### Which share of Ge replaced by Zr gives Si3Ge3N8 (Pm) the wanted band gap

The goal is the share of Ge replaced by Zr that brings the band gap of Si3Ge3N8 (Pm) to 1.88 eV, with a tolerance of 0.01 eV. The runs use LDA in CP2K. Before these calculations, we relax all crystal structures with PBE. Only the settings 0, 33.3, 66.7 and 100 % are available for runs.

At 100 %, the first calculation yields 1.85 eV. An extreme setting gives the first value, and that value is too low. The search therefore continues on the one remaining side with 33.3 %, which returns 2.21 eV.

The next run goes to 66.7 %, inside the interval from 33.3 % to 100 % that contains the target. It returns 1.88 eV. This value falls within the tolerance, and the search concludes.